We look for the pressure that brings the volume per atom of Si3Ge (P3m1) to 19.792 Å³, allowing a deviation of 0.080 Å³. The runs are PBEsol calculations carried out in VASP. Here the available settings are 0, 2, 4 and 8 GPa, and results exist for no others.

At 0 GPa, the first run gives a value of 20.620 Å³.

The result up to now is too high. It is known that pressure lowers the volume per atom, so the setting should be changed in that sense, and we therefore try 4 GPa, obtaining 19.779 Å³. With this result inside the tolerance, the search is finished.